At which biaxial strain in the (001) plane does the mean nearest-neighbour distance of Hf2Ti3N5 (C2/m) reach 2.1373 Å, within 0.0005 Å? This is answered with PBEsol calculations in SIESTA. The accessible settings are limited to -1, 0, +1 and +2 %, and no intermediate values can be run.

Starting at 0 %, the result is 2.1330 Å. Because stretching a crystal usually moves its atoms apart, a value that is too low indicates which side to search next. The choice is +1 %, giving 2.1358 Å. Next, a linear estimate through the last two runs gives about +1.5 %, so the run is made at +2 %, the nearest available. It gives 2.1373 Å. Here the result falls within the tolerance, which concludes the search.